The aim is a volume per atom of 14.18 Å³ for Ti2Si3Ge (C222), within 0.01 Å³, by changing the strain along [001] under uniaxial stress. Each setting was calculated with PET-OMAD-S, using UPET 0.3.1. One thing to be aware of is that the setting cannot be varied freely. Runs are possible at -0.75, 0, +0.75 and +1.5 % and at no other values.

The first run, at -0.75 %, gives 14.15 Å³. The current result is too low, and stretching a crystal usually gives it more volume. Putting those two together, the next setting to try was +0.75 %. It gave 14.28 Å³.

With the target somewhere between -0.75 % and +0.75 %, the obvious next setting is 0 %. The result is 14.22 Å³. Between -0.75 % and 0 % there is no setting left to try, and neither result is within the tolerance of the target. The target, 14.18 Å³, lies between them. The nearest result is that of -0.75 %, 14.15 Å³, and a linear interpolation puts the crossing at about -0.43 %.